This entry seeks a crystal with a minimum optical phonon frequency of 172.6 cm⁻¹, within 6.0 cm⁻¹, among 12 crystals of three elements. Each candidate is calculated in turn with PBE+D3(BJ), using Quantum ESPRESSO 7.5. Earlier calculations give the bulk modulus of every candidate, as set out in the following table.

```
candidate        bulk modulus (GPa)
In4SeS3 (P3m1)                 28.9
Mg2IBr3 (P3m1)                 19.4
Ca2BrCl3 (P3m1)                17.1
Li2MgO2 (P-3m1)               117.7
TlSbO2 (P4mm)                  40.6
Ge2CO2 (I-4m2)                 64.2
GaInS2 (P-6m2)                 31.5
AlClO (Pmmn)                   47.8
Al4SeS3 (P3m1)                 34.0
CdSnBr6 (R3)                   13.2
Pb2I3Br (P3m1)                 14.2
In2SbI (P6_3mc)                16.9
```

For crystals of three elements, earlier calculations indicate that the minimum optical phonon frequency is mostly higher where the bulk modulus is higher. The selection of candidates follows this trend. GaInS2 is taken first. Its minimum optical phonon frequency is 22.1 cm⁻¹. The result falls short of the target. The next candidate is therefore Ge2CO2, whose bulk modulus is higher at 64.2 GPa, and it yields 168.4 cm⁻¹. The result falls within the tolerance of the target, so this is the crystal being sought.